Here we look for a crystal with a minimum direct gap of 8.162 eV, within 0.300 eV, among 11 crystals of two elements. One candidate at a time is calculated with RPBE using PySCF 2.15.1. Before these calculations, the crystal structures had been relaxed with PBEsol. Before starting, here is the mean atomic mass of each candidate, which is already known.

```
candidate     structure  mean atomic mass (u)
GaAs        zinc blende                  72.3
SnC         zinc blende                  65.4
YN            rock salt                  51.5
CO2              P6_322                  14.7
SiO2             P6_222                  20.0
ZrC         zinc blende                  51.6
Si3Ge5               Pm                  55.9
BN          zinc blende                  12.4
CaSe          rock salt                  59.5
LiF            wurtzite                  13.0
K2Se       antifluorite                  52.4
```

Among crystals of two elements, those with a higher mean atomic mass have mostly shown a smaller minimum direct gap in earlier results. That rule guides the choice here.

The first candidate is K2Se, and its minimum direct gap comes out as 2.691 eV.

Because the result is too low, we choose CO2, whose mean atomic mass of 14.7 u is lower. Its result is 6.128 eV.

This is too low, so a crystal with a lower mean atomic mass is taken next: BN, with 12.4 u. It gives 8.825 eV.

The value lies above the target. A crystal with a higher mean atomic mass is therefore next: LiF, whose mean atomic mass is 13.0 u. It gives 8.020 eV.

That value is close enough to the target of 8.162 eV, and this crystal is the one the search was after. It took four runs.